Finding the shear strain between [001] and [110] that gives MgTe (zinc blende) a chosen mean nearest-neighbour distance

The goal here is to find the shear strain between [001] and [110] at which MgTe (zinc blende) has a mean nearest-neighbour distance of 2.788 Å, within 0.001 Å. We answer this with SCAN, using GPAW. Calculations are available at 0, +2.25, +4.5 and +6.75 % and at no other settings.

A first calculation at 0 % yields 2.795 Å.

The first run was made at an extreme setting, and the result was above the target. This leaves settings on one side only. We therefore try +4.5 % next and obtain 2.782 Å.

If we draw a straight line through the last two results, it meets the target at roughly +2.4 %. We use the closest setting, +2.25 %, and obtain 2.788 Å.

Since this is close enough to 2.788 Å, the search is complete.

The table below lists all the runs described above, in the order in which they were carried out.

\begin{tabular}{lr}
\hline
strain (\%) & mean nearest-neighbour distance (Å) \\
\hline
0 & 2.795 \\
4.5 & 2.782 \\
2.25 & 2.788 \\
\hline
\end{tabular}